Searching among crystals of space group I4/mmm that contain oxygen for a wanted density

I tried to identify which of 10 crystals of space group I4/mmm that contain oxygen has a density matching 3.55 g/cm³ within 0.09 g/cm³. For this I ran MACE-MPA-0 calculations in MACE, one candidate at a time. Before calculating anything, I listed the known mean atomic mass of every candidate.

| candidate | mean atomic mass (u) |
|---|---|
| Fe2O3 | 32 |
| Ba2SnO4 | 65 |
| Sc2SeO2 | 40 |
| Sr2AgO4 | 50 |
| Sr2MoO4 | 48 |
| CsAgO | 86 |
| Na4Ta2NbBiO12 | 47 |
| Sc2TeO2 | 50 |
| Sc2SO2 | 31 |
| PbSb2As2O9 | 53 |

My choice was guided by a trend in earlier results for crystals of space group I4/mmm that contain oxygen: those with a higher mean atomic mass mostly also have a higher density.

My first calculation was for Sc2TeO2, with a result of 5.08 g/cm³. Since the result was above the target, I moved to a lower mean atomic mass and tried Sc2SO2 (31 u), which gave 3.64 g/cm³. That meets the target of 3.55 g/cm³ within the tolerance, so this is the crystal I wanted, found after two runs.